# A survey of crystals of space group P3m1 for a prescribed minimum direct gap

Among 9 crystals of space group P3m1, a crystal is sought with a minimum direct gap of 1.1 eV, within a tolerance of 0.1 eV. The minimum direct gap of each candidate is calculated in turn with WC, using SIESTA 5.4.2. Relaxation of the crystal structures was carried out in advance with PBEsol.

Known values of the mean atomic mass for all candidates are collected in the table below.

\begin{tabular}{lr}
\hline
candidate & mean atomic mass (u) \\
\hline
LaYSc2O6 & 41.37 \\
Ga2InN3 & 49.38 \\
Al3Ga5N8 & 33.85 \\
AlGa7As8 & 69.65 \\
AlGa7P8 & 47.68 \\
AlGa7N8 & 39.19 \\
Al2SbP & 51.67 \\
AlGa2N3 & 34.74 \\
ZrSiC2 & 35.83 \\
\hline
\end{tabular}

The choice is guided by a trend in earlier results for crystals of space group P3m1: those with a higher mean atomic mass mostly show a smaller minimum direct gap. The first calculation, for Ga2InN3, gives a minimum direct gap of 0.5 eV. To raise the result, the search moves to a lower mean atomic mass, selecting LaYSc2O6 (41.37 u). The value obtained is 3.4 eV. The last two results, joined by a straight line, point to a mean atomic mass of about 47.72 u. This is best matched among the remaining candidates by AlGa7P8 (47.68 u), for which the value is 1.4 eV. On the basis of the results obtained so far and the criterion that guided the search, the desired crystal would be expected to have a mean atomic mass between 47.68 u and 49.38 u. None of the remaining candidates falls within this interval, and the search therefore ends without a match. The closest result was that of AlGa7P8, at 1.4 eV.